The in-plane stress of PbZrO3 (Amm2) was calculated with UPET 0.3.1 at the PET-OMat-S level for several values of the biaxial strain in the (010) plane, until a value of 2.4 GPa was reached within 0.3 GPa. Runs can be performed only at the settings -1.6, -0.8, +0.8 and +1.6 %, and no intermediate values are accessible.

A first run at -1.6 % gave -3.4 GPa. The value obtained so far was too low. Since more stretching needs more tensile stress, the search moved to -0.8 %, which gave -1.6 GPa. A linear estimate from the previous two runs suggests +0.98 %. Accordingly, +0.8 % was chosen as the nearest available setting, yielding 1.5 GPa. Linear estimation from the last two runs gives approximately +1.26 %. The calculation was therefore performed at +1.6 %, the nearest setting available, and gave 3.0 GPa. The search ends without a suitable setting. The target of 2.4 GPa lies between the results for the neighbouring settings +0.8 % and +1.6 %, but neither of them is within the tolerance. The closest result, 3.0 GPa, is obtained with +1.6 %. Linear interpolation between the two results places the target at approximately +1.28 %.

The following table collects every run described in this section, in the sequence in which it was carried out.

```
strain (%)  in-plane stress (GPa)
-1.6                         -3.4
-0.8                         -1.6
0.8                           1.5
1.6                           3.0
```